Using EAM in LAMMPS, runs at several settings of share of Ag replaced by Co are made until the lattice parameter a of Ag (fcc) lies within 0.03 Å of 3.86 Å. Runs can be done only at 0, 25, 50, 75 and 100 %.

At 25 %, the first run gives 3.97 Å. That is too high, and one run alone does not show which way to go, so a second run is made at 75 %. It gives 3.72 Å. By a linear estimate from the last two runs, the target lies near 47 %. The closest setting available, 50 %, gives 3.85 Å. That result is close enough to the target of 3.86 Å, and the search stops after three runs.